# Screening crystals of space group I-4 for a wanted minimum direct gap

Among 9 crystals of space group I-4, which one has a minimum direct gap of 0.54 eV, within 0.10 eV? We calculate the minimum direct gap one candidate at a time with HLE17 in VASP. Before any of this, the structures had been relaxed with a different method, r2SCAN.

For every candidate the mean atomic mass is already known, and here it is:

```
candidate  mean atomic mass (u)
In2CuAuS4                 77.30
GaInAg2S4                 66.07
Na2GaInS4                 44.85
Ga2CuAuS4                 66.03
GaInAu2S4                 88.34
ZnCdGe2P4                 55.87
K2GaInS4                  48.87
Al2CuAuS4                 55.34
Li2GaInS4                 40.83
```

Earlier results for crystals of space group I-4 show that a higher mean atomic mass mostly goes with a smaller minimum direct gap, and we use that to pick the next candidate.

We start with Al2CuAuS4, and its minimum direct gap comes out as 2.27 eV.

The value lies above the target. A crystal with a higher mean atomic mass should help, so In2CuAuS4 (77.30 u) is next, giving 0.59 eV.

So this is the crystal we were looking for.